# Tuning the density of ZrCu2P2 (P-3m1) by biaxial strain in the (0001) plane

The question addressed here is at which biaxial strain in the (0001) plane the density of ZrCu2P2 (P-3m1) comes to 6.03 g/cm³ within 0.01 g/cm³. Calculations with MACE-MPA-0 in MACE provide the answer. Calculations are available only at the settings -0.8, 0, +0.8 and +1.6 %.

The first run, at 0 %, gives 5.99 g/cm³.
Physical reasoning fixes the next step. The present value is too low, and stretching a crystal usually lowers its density, so the search continues with -0.8 %, giving 6.05 g/cm³.
The search ends without a setting that satisfies the tolerance. The results for -0.8 % and 0 %, adjacent among the available settings, bracket the target of 6.03 g/cm³ without falling within the tolerance of it. The closest result is 6.05 g/cm³, obtained with -0.8 %. A straight line between the two results meets the target near -0.53 %.